Target for SiC (zinc blende): a band gap of 1.26 eV, within 0.01 eV. I change the pressure and calculate each setting with PBE in the unnamed plane-wave code. I can only run the calculations at 0, 2.1, 9 and 30 GPa.

First setting tried: 9 GPa. Result: 1.34 eV. Above target. One run is not enough to choose a direction, so next is 0 GPa, giving 1.37 eV.

Drawing a straight line through the last two points puts the target near 33.0 GPa. At 30 GPa, the nearest available, the result is 1.26 eV. Close enough to 1.26 eV. Search done.